The question is at which biaxial strain in the (001) plane the density of Ti2NbVO8 (Pmmm) reaches 4.675 g/cm³, within 0.005 g/cm³. Calculations with PET-OMat-S in UPET answer it. Calculations can be performed at -1.5, -1, -0.5 and 0 % and at no other setting.

The search starts at 0 %. The result is 4.564 g/cm³. The last result was too low. It follows from physics that stretching a crystal usually lowers its density. The search accordingly proceeds to -0.5 %. The run gives 4.599 g/cm³. By a straight line through the last two points, the target lies near -1.59 %. -1.5 % is the nearest setting available. It yields 4.673 g/cm³. This matches the target of 4.675 g/cm³ closely enough. The search ends.